# Density across crystals of space group P4/nmm: looking for a match to the target

We looked for a crystal among 13 crystals of space group P4/nmm whose density is 9.59 g/cm³, within 0.20 g/cm³, calculating one candidate at a time using r2SCAN+rVV10 in VASP. For each candidate the mean atomic mass is already known. It is listed here.

\begin{tabular}{lr}
\hline
candidate & mean atomic mass (u) \\
\hline
Pb2SeS & 131 \\
LaHS & 57 \\
HfSnSe & 125 \\
SnS & 75 \\
NiO & 37 \\
ZrSiTe & 82 \\
CdPbO2 & 88 \\
BaHCl & 58 \\
HfGeSe & 110 \\
ScHfAl & 83 \\
TaMoN & 97 \\
SnPbF4 & 67 \\
BiClO & 87 \\
\hline
\end{tabular}

For crystals of space group P4/nmm, previous calculations suggest a simple rule: where the mean atomic mass is higher, the density is mostly higher. The next candidate is picked accordingly.

A first calculation for NiO yields a density of 6.06 g/cm³. That is too low, so a crystal with a higher mean atomic mass comes next: SnS, with a mean atomic mass of 75 u. It gives 4.94 g/cm³. The result for SnS moved away from the target, against the rule of thumb, so the mean atomic mass is not all that matters. The search continues. Since the value is too low, the next candidate should have a higher mean atomic mass. That is HfSnSe, at 125 u, and it yields 9.71 g/cm³. The calculation for HfSnSe gives 9.71 g/cm³, which meets the target of 9.59 g/cm³. In total the search used three runs.